The target is a band gap of 0.92 eV, with a tolerance of 0.07 eV. We compute candidates from 13 crystals that contain phosphorus one after the other, using rSCAN in VASP. A relaxation with r2SCAN precedes these calculations and fixes the structures. We start from the mean atomic mass, which is known for all candidates:

```
candidate   structure  mean atomic mass (u)
Ag6AsPO8          P23                  55.1
Ta2CrMoP4        P3m1                  79.2
Al4Sb3P          Cmmm                  63.0
AlIn2P3          P3m1                  58.3
SrCaPCl        P4/mmm                  48.5
TaNb3As2P2       Pmm2                  83.9
Ta2ReMoP4        P3m1                  96.0
Ba3P2S8         P-3m1                  56.2
AlGa3P4          P3m1                  45.0
MoAsP              Cm                  67.3
Ag3P             Pmm2                  88.6
GaInP2            R3m                  61.6
B5SbAs2P2         R3m                  38.8
```

Among crystals that contain phosphorus, a higher mean atomic mass has mostly gone together with a smaller band gap in earlier results, and the search makes use of this. We start with AlGa3P4. The calculation gives 1.75 eV. Since the result is too high, we go to a higher mean atomic mass: Al4Sb3P, at 63.0 u, gives 0.00 eV. A straight line through the two latest results points to a mean atomic mass near 53.5 u. Of the candidates left, Ag6AsPO8 (55.1 u) fits best. It gives 0.26 eV. To raise the result, we pick SrCaPCl, whose mean atomic mass is lower at 48.5 u. The calculation gives 0.41 eV. We end the search after four runs with no crystal found. Applied to the values obtained, the rule that guides the search requires a mean atomic mass between 45.0 u and 48.5 u. All untried candidates lie outside this window. The closest value is SrCaPCl's, 0.41 eV.